### Biaxial strain in the (100) plane as a handle on the in-plane stress of IrRu3 (Imm2)

At which biaxial strain in the (100) plane does the in-plane stress of IrRu3 (Imm2) reach 4.9 GPa, to within 1.0 GPa? We answer this with PBE calculations in SIESTA. Only the settings -1.6, -0.8, +0.8 and +1.6 % are available for runs.

At +1.6 %, the first result is 10.5 GPa.

Because more stretching needs more tensile stress, a value that is too high calls for −0.8 % next. This run gives −5.7 GPa.

From the last two runs, a linear estimate places the target at about +0.77 %. At +0.8 %, the nearest available setting, we obtain 5.5 GPa.

This is within the tolerance, so the search ends here.

Here is the full list of runs, kept in the order in which they were made.

| strain (%) | in-plane stress (GPa) |
|---|---|
| 1.6 | 10.5 |
| −0.8 | −5.7 |
| 0.8 | 5.5 |